Crystals of three elements: screening by band gap

Which of 11 crystals of three elements has a band gap of 0.679 eV, within 0.080 eV? To answer this, the band gap is computed for each candidate in turn, with MS2 in VASP. These calculations used structures relaxed in advance with PBEsol.

The following table gives the known mean atomic mass of every candidate.

| candidate | mean atomic mass (u) |
|---|---|
| LiSbTe2 (R-3m) | 96 |
| GaAlP2 (R3m) | 40 |
| CdPbSe2 (Cm) | 119 |
| Na3Ag2F5 (R-3m) | 38 |
| MgGeN2 (Pna2_1) | 31 |
| MnNiAs (Pmm2) | 63 |
| CuAu3Sn4 (Pmma) | 141 |
| Co3Au3Sn2 (P-6m2) | 126 |
| YGa3N4 (Pmmm) | 44 |
| Cu6SeS5 (P3m1) | 52 |
| VAlO4 (I4_1/a) | 24 |

In selecting candidates, use was made of the observation that crystals of three elements with a higher mean atomic mass mostly have a smaller band gap, according to earlier results. The search begins with VAlO4, which gives 2.097 eV. The value exceeds the target. The next candidate therefore has a higher mean atomic mass: LiSbTe2, at 96 u, which gives 0.771 eV. This result is too high, so a crystal with a higher mean atomic mass is taken next: CdPbSe2, with 119 u. It gives 0.697 eV. As the result lies within the tolerance, the search ended with this crystal.